Tuning the effective hole mass of MgGeO2 (P4mm) through the pressure

We searched for the pressure that gave MgGeO2 (P4mm) an effective hole mass of 1.15 mₑ, within 0.03 mₑ. The calculations used rev-vdW-DF2 in VASP. Runs were possible only at 0, 1.5, 3 and 6 GPa.

The first run was at 0 GPa. It gave 1.47 mₑ.

The first run sat at the edge of the available settings, and its value came out too high. That left one side to search. 3 GPa came next and gave 1.01 mₑ.

We drew a straight line through the last two results. It hit the target near 2.1 GPa. We ran the closest setting, 1.5 GPa, and got 1.16 mₑ.

That met the tolerance. The search was over after three runs.